TiNiSi (half-Heusler): setting the density by share of Ti replaced by Hf

Sought here is the share of Ti replaced by Hf that gives TiNiSi (half-Heusler) a density of 8.52 g/cm³ within 0.20 g/cm³. The values come from PBEsol in VASP. At settings other than 0, 25, 50, 75 and 100 %, no runs can be done.

The search begins at 50 %, with a result of 7.47 g/cm³. With the value below target and no direction yet known, a run at 100 % follows and yields 9.41 g/cm³. Drawing a straight line through the last two points puts the target near 77 %, so 75 % comes next and gives 8.46 g/cm³. This falls within the tolerance, so the search for 8.52 g/cm³ ends with three runs.